**Setting the density of In2SbAs (R3m) by varying the biaxial strain in the (0001) plane**

Using PBEsol in VASP 6.6.1, we search for the biaxial strain in the (0001) plane at which the density of In2SbAs (R3m) equals 5.782 g/cm³, give or take 0.020 g/cm³. Since calculations could be done at -2.4, -1.2, 0, +1.2 and +2.4 % only, the question must be answered among these values.

A first calculation at 0 % yields 5.633 g/cm³.

At present the result is too low. We know that stretching a crystal usually lowers its density, and this points towards -2.4 %. That setting gives 5.824 g/cm³.

Between -2.4 % and 0 % the result must cross the target. At -1.2 %, within that interval, we obtain 5.727 g/cm³.

Here the search finds no suitable setting. 5.782 g/cm³ falls between the results of -2.4 % and -1.2 %, two neighbouring settings, and both lie outside the tolerance. The closest result is that of -2.4 %, namely 5.824 g/cm³, and a linear interpolation suggests -1.9 %.